The question now is at which biaxial strain in the (001) plane the maximum zone-centre phonon frequency without LO shift of Li2PbAsN (P4/mmm) reaches 527.3 cm⁻¹, to within 3.0 cm⁻¹. I answer it with PBE calculations in VASP. I can only run the calculation at -1, -0.5, 0, +0.5 and +1 %, so I will restrict the search to these settings.

I begin at 0 %, which gives 511.7 cm⁻¹. Too low, then. I do not yet know which way to move, so I try -0.5 %, which gives 525.7 cm⁻¹. The result lies within the tolerance of the target, so I am done after two runs.